We look for a shear modulus of 27 GPa, within 1 GPa, among 11 crystals that contain zinc. One crystal is calculated at a time. The method is PET-OMAD-S, and the program is UPET.

The table below lists the volume per atom of each candidate. These values come from earlier calculations.

```
candidate      structure  volume per atom (Å³)
KZnSb             P4/nmm                 27.90
ZnAl4Pt             I422                 15.86
MgZnSe2               Cm                 24.23
LiZnPt6           P4/mmm                 14.24
Zn2CdSe3           I-4m2                 24.18
Mg3Zn3Se5S          P3m1                 23.61
KLiZnTe2           I-4m2                 27.54
Mg2ZnTe3           I-4m2                 31.48
Zn2Si       antifluorite                 16.39
LiZnCu2          Heusler                 12.06
ZnSe         zinc blende                 22.38
```

The choice of candidate relies on earlier results for crystals that contain zinc. In those results, the shear modulus is mostly lower where the volume per atom is larger.

For Zn2CdSe3, the first candidate, the shear modulus is 23 GPa.

The value is too low. The next crystal, Mg3Zn3Se5S, has a smaller volume per atom of 23.61 Å³. The result is 18 GPa.

This goes against the rule of thumb. Mg3Zn3Se5S moved the result away from the target. Factors other than the volume per atom play a part. Because the value is below the target, we look for a smaller volume per atom and take ZnSe (22.38 Å³). Its result is 28 GPa.

This matches the target of 27 GPa within the tolerance. The search ends with this crystal.